The goal is a density of 4.002 g/cm³ for ZnS (P6_3mc), within 0.005 g/cm³. We vary the strain along [11-20] under uniaxial stress and calculate with PET-OMat-S in UPET 0.3.1. Calculations are available only at -3, -1.5, 0, +1.5 and +3 %.

The first run, at +1.5 %, gives 3.977 g/cm³. Because stretching a crystal usually lowers its density, a result that is too low points to 0 %. That setting gives 4.003 g/cm³.

It matches the target of 4.002 g/cm³ within the tolerance. No further runs are needed. An interpolation between the runs places exactly 4.002 g/cm³ at about +0.06 %.